For CsSnBr3 (Pnma), the share of Br replaced by Cl that brings the lattice parameter c to 16.167 Å within 0.030 Å was sought through calculations with rev-vdW-DF2 in CP2K. Calculations can be performed only at the following settings: 0, 16.7, 58.3, 91.7 and 100 %.

At 0 %, the first calculation yielded 16.778 Å. Since the first run, at the outermost setting, gave too high a value, only one direction was left open. Accordingly, 16.7 % was examined next, and 16.657 Å was obtained. By a linear estimate, the target is reached at about 84.3 %. The run at the nearest setting, 91.7 %, yielded 16.263 Å.

The change was in the correct direction but insufficient. A run at 100 %, further along, gave 16.148 Å. With this, the target was reached to within the tolerance after four runs in total. By interpolation between the runs, a value of exactly 16.167 Å would be reached at about 98.63 %.